The question here is which pressure brings the band gap of WMoO6 (Cmm2) to 1.124 eV, within 0.007 eV. We answer it with PBE calculations in Quantum ESPRESSO 7.5. The possible settings are 0, 3, 6 and 9 GPa. Runs at other values are not an option.

A first calculation at 0 GPa yields 1.173 eV. The opening run sat at one end of the range of settings, and its value was too high. With only one direction left to explore, we move to 6 GPa, which produces 1.089 eV.

A straight line through the last two runs reaches the target at about 3.5 GPa. The nearest available setting is 3 GPa, which gives 1.127 eV. That is close enough, and the search ends.